Which pressure gives MoS2 (P6_3/mmc) the desired band gap

The goal is a band gap of 0.70 eV for MoS2 (P6_3/mmc), within 0.02 eV. We vary the pressure and calculate with G0W0@PBE in ABINIT 10.8.3. Structural relaxation was done separately, with PBE+D3(BJ). Calculations are available only at 0, 2, 4 and 8 GPa.

The first run, at 0 GPa, gives 1.14 eV. The search began at an end of the available settings. That result exceeds the target. The next candidate is 4 GPa, on the only side left. It yields 0.91 eV. The last two runs suggest, by a straight line, about 7.7 GPa. The closest setting we can use is 8 GPa. It yields 0.70 eV. This value is close enough to 0.70 eV. The search is complete after three runs.